For Sb2Te2Se (R-3m), I searched for the share of Sb replaced by Bi that gives a volume per atom of 32.5 Å³ within 0.1 Å³, using calculations with r2SCAN+D3(BJ) in VASP. I could only run the calculations at 0, 25, 50, 75 and 100 %.

At 0 %, where I began, the value came out as 30.9 Å³.

I began with the extreme setting, but the value it gave was too low. All remaining settings lay on one side of it. With 50 % I obtained 32.0 Å³.

From a linear estimate based on the last two runs, the target should be at about 73 %. I ran the closest available setting, 75 %, and got 32.5 Å³.

Since this lies within the tolerance, I took it as the final result and stopped.